Our question concerns Si (Ia-3): what pressure brings its volume per atom to 17.8 Å³, give or take 0.1 Å³? To find out, we run PET-MAD-S 1.6 calculations in UPET. For this task, the runs have been set up at 0, 1.5, 3 and 4.5 GPa and at no other settings.

At 0 GPa, where we start, the calculation gives 18.4 Å³. Our current result is too high, and we know that pressure lowers the volume per atom. This tells us which side of the range to search, and the next run, with 1.5 GPa, gives 18.1 Å³. Fitting a straight line through the last two runs, we expect the target at about 3.0 GPa, so the next run is at 3 GPa, the nearest possible setting. It gives 17.8 Å³. This meets the target of 17.8 Å³ within the tolerance, and the search is complete.